The objective is to find, among 14 crystals that contain scandium, a crystal whose formation energy is −2.3079 eV/atom within 0.0700 eV/atom. Each candidate is calculated separately with SevenNet-0 in SevenNet. The candidates and their mean nearest-neighbour distance, as obtained in earlier calculations, are listed in the table below.

| candidate | structure | mean nearest-neighbour distance (Å) |
|---|---|---|
| ScAuO3 | C2/c | 2.04 |
| LaSc2BiO6 | P-3m1 | 2.15 |
| Sr2ScS3F | I4mm | 2.45 |
| Sc2AlGa4InO12 | P1 | 1.90 |
| Sc2ZnO4 | spinel | 2.08 |
| ScAlGaInO6 | R3 | 1.98 |
| Mg2ScPO2 | I4/mmm | 2.19 |
| ScAlGa4In2O12 | P1 | 1.91 |
| Li2ScAlO4 | P-3m1 | 1.85 |
| ScIn3O6 | R3 | 2.13 |
| Sc2Al2GaSb5 | Imm2 | 2.71 |
| YSc2InN4 | C2/m | 2.28 |
| YScTe2 | R-3m | 2.97 |
| Sc2GaInO6 | Cm | 1.97 |

Earlier results for crystals that contain scandium show that those with a larger mean nearest-neighbour distance mostly have a higher formation energy. This guides the choice of the next candidate.

The first candidate is ScAuO3, whose formation energy comes out as −1.7600 eV/atom. To lower the result, the next crystal has a smaller mean nearest-neighbour distance: Li2ScAlO4, at 1.85 Å. Its calculation gives −2.6474 eV/atom. Using a linear estimate from the last two results, the target corresponds to a mean nearest-neighbour distance of about 1.92 Å. ScAlGa4In2O12 is closest with 1.91 Å, and its calculation yields −2.1603 eV/atom. The result lies above the target, so Sc2AlGa4InO12 is taken next because of its smaller mean nearest-neighbour distance of 1.90 Å. It gives −2.3686 eV/atom. This is the crystal that was sought, and the search ends.